This section records a search among 8 crystals of space group P4/mmm that contain silver for one with a product of resistivity and mean free path of 56.71 ×10⁻¹⁶ Ω m², within 0.10 ×10⁻¹⁶ Ω m². Each candidate was calculated in turn with PBE in GPAW.

I start from the volumes per atom obtained in earlier calculations, which the table below gives for each candidate.

| candidate | volume per atom (Å³) |
|---|---|
| AgIr | 16.016 |
| AgPt | 16.529 |
| AgRh | 15.974 |
| Al3Ag | 16.786 |
| KAg | 34.681 |
| AgAu | 17.953 |
| TiTaAg2 | 17.401 |
| Ti2AlAg | 16.634 |

For crystals of space group P4/mmm that contain silver, earlier results indicate that a larger volume per atom mostly goes with a larger product of resistivity and mean free path, and I chose the candidates with this in mind.

I started with AgRh, which gives 6.46 ×10⁻¹⁶ Ω m². The result lies below the target, so the next candidate was KAg, with a larger volume per atom of 34.681 Å³. Its result is 56.65 ×10⁻¹⁶ Ω m². This crystal meets the target of 56.71 ×10⁻¹⁶ Ω m², and I ended the search here.